# Ga3InSe2S2 (P3m1): the strain along [1-100] under uniaxial stress required for a prescribed band gap

Calculations at the PBE+D3(BJ) level in the unnamed code were used to locate the strain along [1-100] under uniaxial stress at which Ga3InSe2S2 (P3m1) attains a band gap of 0.815 eV, to within 0.020 eV. Runs can be carried out only at -1.5, 0, +1.5 and +3 %, with no intermediate settings.

At 0 %, the initial run returns 0.943 eV.

This exceeds the target, so a second run at +1.5 % was needed to see which way to proceed, and it gives 0.821 eV. The result lies close enough to 0.815 eV to fall within the tolerance, and no further runs are needed.